**Screening crystals of the CdI2 type by Fermi velocity**

The question is which of these 9 crystals of the CdI2 type has a Fermi velocity of 5.93 ×10⁵ m/s, within 0.10 ×10⁵ m/s. The Fermi velocity is calculated with r2SCAN in VASP, one candidate at a time. These runs start from structures that had already been relaxed with PBE+D3(BJ). Every candidate has a known mean atomic mass, shown in the following table.

```
candidate  mean atomic mass (u)
TiSe2                        69
VS2                          38
ZrTe2                       115
HfTe2                       145
NbTe2                       116
TaS2                         82
VSe2                         70
TaSe2                       113
PtTe2                       150
```

For crystals of the CdI2 type, earlier results link a higher mean atomic mass to a higher Fermi velocity in most cases. This is used to pick the next candidate.

1. The search begins with ZrTe2, which gives 5.17 ×10⁵ m/s.
2. Since the value falls short, a candidate with a higher mean atomic mass comes next. That is HfTe2 (145 u), which gives 4.69 ×10⁵ m/s.
3. The value for HfTe2 went away from the target despite its mean atomic mass, so that property alone does not settle it. The search goes on from here. To bring the value up, the next candidate has a higher mean atomic mass: PtTe2 (150 u). The result is 5.95 ×10⁵ m/s.

This is close enough to 5.93 ×10⁵ m/s, and the search ends here after three runs.